Out of 12 crystals of space group P-4, we want the one with a Young's modulus of 90.4 GPa, within 3.0 GPa. Calculations use PET-MAD-S 1.6 in UPET 0.3.1 and treat one candidate at a time.

From earlier calculations we have the following values of volume per atom for the candidates.

| candidate | volume per atom (Å³) |
|---|---|
| Ta3VO10 | 13.33 |
| Ta3VS10 | 22.99 |
| CdPbAsP | 28.38 |
| NaLi3Ga4S8 | 20.93 |
| InCuSeS | 22.82 |
| GaCuSeS | 20.19 |
| MgGeSbAs | 27.87 |
| Ge3SnSe8 | 28.94 |
| ZnSnSbAs | 28.24 |
| Sc4AlGa3N8 | 12.72 |
| Pd8PI | 16.36 |
| AlCuSeS | 19.92 |

Previous results for crystals of space group P-4 indicate that the Young's modulus is mostly lower when the volume per atom is larger. That helps us choose among the candidates.

1. Starting with Ta3VS10, we find a Young's modulus of 53.1 GPa.
2. The result is below target, so Pd8PI, with a smaller volume per atom of 16.36 Å³, is next. It gives 89.0 GPa.

We have found the crystal we were looking for, after two runs.